Problem: determine the biaxial strain in the (110) plane that gives Cs2HfI6 (Fm-3m) a mean nearest-neighbour distance of 3.105 Å ± 0.001 Å. Method: PBEsol, as run in the unnamed plane-wave code. The setting can take only the values 0, +1, +2 and +3 %, and each run uses one of these.

Starting at +2 %, the calculation gives 3.099 Å. The value is too low. To learn which way it moves, a second run is made at +1 %, and the result is 3.102 Å. From a linear estimate based on the last two runs, the target should be reached at roughly 0.0 %. The nearest available setting is 0 %, so the next run is made there. It gives 3.105 Å. The target is reached at 0 %, with 3.105 Å, after three runs in total.